This search looks for the strain along [1-100] under uniaxial stress at which the volume per atom of NiO (R-3m) comes to 8.984 Å³, within 0.007 Å³, using r2SCAN in the unnamed code. Only the settings -2, -1, 0, +1 and +2 % are available for runs.

We start at -2 % and obtain 8.951 Å³.

The current result is too low, and stretching a crystal usually gives it more volume. The next run therefore uses 0 % and yields 9.016 Å³.

A straight line through the last two runs reaches the target at about -1.0 %. The nearest available setting is -1 %, which gives 8.984 Å³.

This lies within the tolerance of the target, so the search ends here.